To find which of 12 crystals of space group P3m1 that contain selenium had a mean nearest-neighbour distance of 2.679 Å (tolerance 0.010 Å), I calculated the mean nearest-neighbour distance candidate by candidate using SIESTA with LDA.

For every candidate the mean atomic mass was already available, as listed below.

| candidate | mean atomic mass (u) |
|---|---|
| Al4TeSe2S | 53 |
| Au8TeSe4S3 | 132 |
| TiReSeS3 | 68 |
| Bi8PSe3 | 162 |
| Cd3Te2Se | 112 |
| ScGe2SbSe5 | 79 |
| Mo2SeS3 | 61 |
| Cd2PbSeS2 | 96 |
| ReWSe3S | 107 |
| HfTeSe | 128 |
| HfPtSnSe6 | 107 |
| Cd4TeSe2S | 96 |

Among crystals of space group P3m1 that contain selenium, earlier results showed mean atomic mass and mean nearest-neighbour distance mostly rising together: a higher mean atomic mass usually meant a larger mean nearest-neighbour distance. This guided the choice. The first candidate was HfPtSnSe6, and its mean nearest-neighbour distance came out as 2.628 Å. The result was below the target, so the next candidate needed a higher mean atomic mass. I chose Cd3Te2Se (112 u), which gave 2.679 Å. That matched the target of 2.679 Å within the tolerance, which made this crystal the answer.